### Adjusting biaxial strain in the (001) plane to reach a target in-plane stress in Ta6SiGe (Pm-3)

At which biaxial strain in the (001) plane does the in-plane stress of Ta6SiGe (Pm-3) come to 4.0 GPa, to within 0.8 GPa? This question is addressed through r2SCAN calculations carried out in VASP 6.6.1. It should be noted that results can be obtained only at -2, -1, +1 and +2 %.

The initial run was made at -1 % and produced -3.9 GPa. Because more stretching needs more tensile stress, a value that is too low indicates which side of the range to pursue. The run at +2 % was chosen on that basis and yields 7.1 GPa.

A linear estimate from the last two results places the target at about +1.2 %. The run was made at +1 %, the closest setting available, and yielded 3.5 GPa. This lies within the tolerance of the target, and the search is concluded after three runs.